**Search for a specified minimum direct gap in crystals of three elements**

This section identifies which of 8 crystals of three elements reaches a minimum direct gap of 1.6 eV to within 0.2 eV. Each candidate is calculated in turn with PBE in SIESTA.

The volume per atom of each candidate is known from earlier calculations and is listed below.

```
candidate  structure  volume per atom (Å³)
NaBeAs      P6_3/mmc                  19.0
LiCoO2          R-3m                   8.3
Al4Sb3As        P3m1                  28.8
LuGaO3      P6_3/mmc                  12.5
YAlO3           R-3c                  10.4
ZrHfS4         P-4m2                  20.6
ScAlO3           R3c                  10.0
K2SiO3        Cmc2_1                  17.1
```

Earlier results for crystals of three elements link a larger volume per atom to a smaller minimum direct gap in most cases, and the candidates are chosen accordingly.

For ScAlO3, the first candidate, the minimum direct gap comes out as 4.8 eV. This is above the target, so a crystal with a larger volume per atom is next: ZrHfS4, with 20.6 Å³. It gives 0.9 eV. The linear estimate from the last two results places the target near a volume per atom of 18.7 Å³. The closest remaining candidate is NaBeAs, at 19.0 Å³, which yields 1.7 eV. It is the crystal that was looked for, and the search ends here.